### The mean nearest-neighbour distance of TaNbB2 (Amm2) as a function of thickness of a film with (010) faces: work so far

At which thickness of a film with (010) faces does TaNbB2 (Amm2) reach a mean nearest-neighbour distance of 2.082 Å, within 0.001 Å? We settle this with PBEsol calculations done in Quantum ESPRESSO. The calculations can be done at 4.9, 6.5, 8.2 and 9.8 Å and at no other settings.

Our first calculation was done at 6.5 Å. It gives 2.063 Å.

That is too low, and one run does not tell us which way to go, so we made a second run at 9.8 Å. It gives 2.082 Å.

The value is within the tolerance, and we stopped the search at this point, after two runs in total.